The aim is to determine the pressure at which the lattice parameter c of SiGe7 (Cm) reaches 6.9196 Å to within 0.0060 Å. The question is addressed through calculations with PBE in GPAW. Runs were possible at 0, 1, 2 and 4 GPa only, and the discussion below is confined to these settings.

The first calculation, at 0 GPa, gives 6.9860 Å. At 1 GPa, the calculation gives 6.9502 Å. This setting was selected because the preceding value was too high and because pressure usually shortens the lattice parameters.

Drawing a straight line through the two most recent results, the target would be met at approximately 1.9 GPa. The calculation is therefore made at 2 GPa, the nearest available setting, and gives 6.9171 Å. This is sufficiently close to the target value of 6.9196 Å, and the search ends here.

All calculations discussed in this section are summarised below in chronological order.

| pressure (GPa) | c (Å) |
|---|---|
| 0 | 6.9860 |
| 1 | 6.9502 |
| 2 | 6.9171 |